# Biaxial strain in the (0001) plane and the volume per atom of Mg6ZnS7 (R-3m)

For Mg6ZnS7 (R-3m), the biaxial strain in the (0001) plane is varied until the volume per atom lies within 0.030 Å³ of 17.496 Å³. The volume per atom at each setting is calculated with PBE in the unnamed code. Runs are available only at -2.25, -1.5, -0.75 and 0 %.

The first run, at 0 %, gives 17.705 Å³. The result so far is too high. Since stretching a crystal usually gives it more volume, the next run uses −0.75 %, which gives 17.511 Å³. This meets the target of 17.496 Å³ within the allowed deviation. No further runs are needed.